A search over the biaxial strain in the (10-10) plane for a given density of CoAg2GeO4 (P-3m1)

The exercise asked at which biaxial strain in the (10-10) plane the density of CoAg2GeO4 (P-3m1) reached 6.8 g/cm³, within 0.1 g/cm³. Calculations with PBE+D3(BJ) in VASP were used to answer it. Calculations were limited to the settings -1, 0, +1 and +2 %.

Starting at 0 %, we found 6.6 g/cm³. Given a value that was too low, and given that stretching a crystal usually lowers its density, the search moved to −1 %. The calculation returned 6.8 g/cm³. With the result inside the tolerance around the target of 6.8 g/cm³, the search finished after two runs.